The task is to find, among 12 crystals of space group Cm that contain nitrogen, one with a mean nearest-neighbour distance of 2.14 Å ± 0.02 Å. Candidates are calculated one after another with PBEsol in Quantum ESPRESSO 7.5. For every candidate, the mean atomic mass is known in advance:

```
candidate      mean atomic mass (u)
HfNb5C3N3                        60
InPN2O                           38
Al2GaInN4                        37
MgHf2ZnAl8N12                    35
TaNbN                            96
Al7As2P3N2                       33
ScIn3B2N6                        41
Al3B5N8                          15
Y2AlIn3N6                        53
YAl2InN4                         39
SiGeN2O                          29
WMoP3N                           64
```

The choice of candidates is guided by a trend seen in earlier results for crystals of space group Cm that contain nitrogen: where the mean atomic mass is higher, the mean nearest-neighbour distance is mostly larger as well.

ScIn3B2N6 is calculated first, and its mean nearest-neighbour distance is 1.77 Å. The value is too low. We move to a higher mean atomic mass and take WMoP3N (64 u), which gives 2.05 Å. The result lies below the target, which points to a higher mean atomic mass. The next candidate is TaNbN, with 96 u, and it gives 2.14 Å. With this the search is complete. This crystal meets the target of 2.14 Å within the tolerance.